# Finding the share of Al replaced by Sc that gives Al3GaIn2N6 (P31m) a target volume per atom

The question addressed here is what share of Al replaced by Sc gives Al3GaIn2N6 (P31m) a volume per atom of 12.474 Å³, to within 0.100 Å³. Each step is a calculation with PBE, carried out in Quantum ESPRESSO. The available settings are limited to 0, 33.3, 66.7 and 100 %.

At 33.3 %, the starting point, the result is 13.091 Å³.
Being too high, the first result leaves the direction open. A second run at 66.7 % returns 13.745 Å³.
From a linear estimate the target should lie at roughly 2 %. The run is made at 0 %, the closest available setting, and returns 12.508 Å³.
The result falls within the tolerance, which completes the search.